**Which of the crystals that contain magnesium has the mean nearest-neighbour distance we want**

I looked for a crystal with a mean nearest-neighbour distance of 2.301 Å, within 0.050 Å, among 13 crystals that contain magnesium, working through them one at a time with vdW-DF-C09 in SIESTA 5.4.2.

I started from the known mean atomic mass of each candidate, listed in the table below.

<table>
<tr><th>candidate</th><th>mean atomic mass (u)</th></tr>
<tr><td>Na2Mg2SbP (P4mm)</td><td>41.22</td></tr>
<tr><td>Mg2AgAu (P4/mmm)</td><td>88.36</td></tr>
<tr><td>LaMgAg2 (Heusler)</td><td>94.74</td></tr>
<tr><td>MgTiS3 (P4mm)</td><td>33.67</td></tr>
<tr><td>MgSiN2 (R3m)</td><td>20.10</td></tr>
<tr><td>Rb2Mg2SbP (P4mm)</td><td>62.05</td></tr>
<tr><td>K2Mg2SbP (P4mm)</td><td>46.59</td></tr>
<tr><td>MgZnTe2 (R-3m)</td><td>86.22</td></tr>
<tr><td>Mg2CdCl6 (P-31m)</td><td>41.52</td></tr>
<tr><td>MgPbO2 (P4mm)</td><td>65.88</td></tr>
<tr><td>Cs2Mg2SbP (P4mm)</td><td>77.86</td></tr>
<tr><td>MgZn2O3 (P3m1)</td><td>33.84</td></tr>
<tr><td>Mg2SiO4 (spinel)</td><td>20.10</td></tr>
</table>

Earlier results for crystals that contain magnesium show that those with a higher mean atomic mass mostly have a larger mean nearest-neighbour distance, and I used this to guide the choice.

I started with LaMgAg2, whose mean nearest-neighbour distance came out at 3.090 Å. This was too high, which called for a lower mean atomic mass. I chose K2Mg2SbP at 46.59 u, and the result was 2.988 Å. Since the result was above the target, I moved to Mg2SiO4, with a lower mean atomic mass of 20.10 u, and got 1.797 Å. On a straight line through the previous two points the target falls at a mean atomic mass of about 31.31 u. Taking the nearest candidate left, MgTiS3 (33.67 u), gave 2.335 Å. That makes this crystal the one being looked for, and the search stops here.